Setting the share of Sb replaced by P to match a wanted mean nearest-neighbour distance for InSb (zinc blende)

Goal of this workflow: a mean nearest-neighbour distance of 2.60 Å (within 0.01 Å) for InSb (zinc blende), reached by adjusting the share of Sb replaced by P. Each run is a revPBE+D3(BJ) calculation in SIESTA. You can choose from 0, 25, 50, 75 and 100 %. Other settings cannot be run.

To begin, we calculate at 100 %. The result is 2.55 Å. With the first run at the end of the range already too low, every remaining candidate lies on one side. The workflow picks 50 % and obtains 2.65 Å. Drawing a straight line through the last two points puts the target near 75 %. We run at 75 %, the closest setting we can use, and get 2.60 Å. Since the value is within the tolerance, the workflow stops at this point.